Which of 11 crystals of space group Amm2 has a mean nearest-neighbour distance of 2.0613 Å, within 0.0300 Å? The mean nearest-neighbour distance is calculated with LDA in VASP, one candidate at a time.

The candidates and their known mean atomic mass:

| candidate | mean atomic mass (u) |
|---|---|
| YCuS2O8 | 28.7 |
| Mg3Zn5O8 | 33.0 |
| Ti2Co5Ir | 72.8 |
| KScSn2O6 | 41.7 |
| NbTlPb2O6 | 80.8 |
| ZrTiGe2 | 71.1 |
| BaHfPt2 | 176.5 |
| FeNiB2 | 34.0 |
| BaSrSi12 | 40.1 |
| HfWB2 | 96.0 |
| Ga3InAs2P2 | 67.0 |

Among crystals of space group Amm2, a higher mean atomic mass has mostly gone with a larger mean nearest-neighbour distance in earlier results, and the search uses this.

The calculation for ZrTiGe2, the first candidate, yields 2.6266 Å.

Too high, so next comes a crystal with a lower mean atomic mass: YCuS2O8, at 28.7 u. It gives 1.5611 Å.

The linear estimate is a mean atomic mass of about 48.6 u. Of the remaining candidates, KScSn2O6 comes closest with 41.7 u, and it gives 2.0783 Å.

It meets the target 2.0613 Å, and the search ends with this crystal.